# Finding a target transverse speed of sound among crystals that contain selenium

The question was which of 11 crystals that contain selenium had a transverse speed of sound of 2.203 km/s, within 0.050 km/s. It was answered by MACE-MPA-0 calculations in MACE, one candidate after another.

Each candidate's mean atomic mass was known beforehand, as listed here.

\begin{tabular}{lrr}
\hline
candidate & structure & mean atomic mass (u) \\
\hline
ZnAlSbSe & R3m & 73.3 \\
Ni2SeS & R-3m & 57.1 \\
ZnAlPSe & R3m & 50.6 \\
Ge2SnPbSe4 & P4/mmm & 98.4 \\
In2CdTe2Se2 & Ama2 & 107.9 \\
ZnAlAsSe & R3m & 61.6 \\
LiY3Se2S3 & P-62m & 58.6 \\
BeCd5Se3S3 & P3m1 & 75.3 \\
Mg2ZnCd3Te2Se4 & Cm & 85.2 \\
KHgSe & C2/m & 106.2 \\
MgZn3Se4 & Cm & 67.0 \\
\hline
\end{tabular}

Earlier results for crystals that contain selenium showed that those with a higher mean atomic mass mostly had a lower transverse speed of sound. This guided the choice of candidates.

The first candidate was KHgSe, with a transverse speed of sound of 1.199 km/s.

Being too low, this pointed to a crystal with a lower mean atomic mass. The choice was MgZn3Se4, with 67.0 u, and it gave 2.189 km/s.

This crystal satisfied the target within the tolerance, and no further candidates were checked.